At what pressure does the change in volume per atom of ZrHfCl6 (P312) come to −5.452 %, within 0.400 %? Calculations with PBE+D3(BJ) in VASP answer this. The computed data cover only the settings 1.5, 3, 4.5 and 6 GPa.

The search starts at 3 GPa, with −8.968 %. To learn which way raises the value, which is too low, a second run at 4.5 GPa follows, with −11.684 %. A linear estimate places the target at about 1.1 GPa. The run at the nearest setting, 1.5 GPa, yields −5.397 %. As this lies within the tolerance, no further runs are needed. The search took three runs.